# Screening crystals of space group I4/mmm for a given volume per atom

Among 10 crystals of space group I4/mmm, one with a volume per atom of 10.221 Å³, within 0.400 Å³, is sought. Calculations use LDA in VASP 6.6.1, for one candidate at a time. The mean atomic mass of each candidate is already known. The table lists it.

```
candidate   mean atomic mass (u)
Al2Ru                      51.68
NaZn2In2                   76.68
Al3Cu4                     47.88
Cu4WO4                     55.78
Zn2AlCu5                   59.43
LaNdB8C4                   29.83
Co2NiRuSi8                 41.86
ZrV2C3                     38.19
Hf4TaC5                    95.50
Sn5SeS4                    80.08
```

Among crystals of space group I4/mmm, earlier results link a higher mean atomic mass to a larger volume per atom in most cases. This guides the search.

For NaZn2In2, the first candidate, the volume per atom is 20.821 Å³.

The value exceeds the target. A lower mean atomic mass is called for. ZrV2C3 has 38.19 u and gives 10.024 Å³.

This crystal meets the target of 10.221 Å³. No more candidates need testing.